Which of the crystals of space group Imm2 has the formation energy we need

Among 11 crystals of space group Imm2, the aim was to find one whose formation energy is -0.8367 eV/atom, give or take 0.0600 eV/atom. Each candidate was calculated in turn with r2SCAN, using VASP 6.6.1. Earlier calculations already give us the mean nearest-neighbour distance for every candidate, listed here:

```
candidate     mean nearest-neighbour distance (Å)
Al2InSb3                                    2.697
CdWPb2O6                                    2.041
Sr2CdWO6                                    2.112
AlGa4Sb3As2                                 2.525
HfGa2Cu2SnO8                                2.004
IrRu3                                       2.656
Cd2PbTe2Se                                  2.812
SrLaBi                                      3.407
SnPb2Te2Se                                  3.080
MgZn2Hg2S5                                  2.393
Al2Ga3As2P3                                 2.388
```

Within crystals of space group Imm2, earlier results point to a higher formation energy for those with a larger mean nearest-neighbour distance in most cases, so I used that as a guide.

Cd2PbTe2Se was calculated first and gave a formation energy of -0.4970 eV/atom. Too high, so I moved to a crystal with a smaller mean nearest-neighbour distance, namely IrRu3 (2.656 Å), which gave -0.0433 eV/atom. With IrRu3 the search went backwards, despite the rule of thumb, so the mean nearest-neighbour distance evidently isn't everything. With the result too high, I turned to Sr2CdWO6, which has a smaller mean nearest-neighbour distance (2.112 Å), and obtained -2.5803 eV/atom. Fitting a straight line to the last two results gives a mean nearest-neighbour distance of 2.486 Å or so for the target. Among the rest, AlGa4Sb3As2 is closest at 2.525 Å, and its value came to -0.3149 eV/atom. Drawing a straight line through the two latest results gives about 2.430 Å for the mean nearest-neighbour distance. MgZn2Hg2S5, at 2.393 Å, is the nearest of the remaining crystals, and its result was -0.7875 eV/atom. This crystal fits the target, so no further candidates needed checking.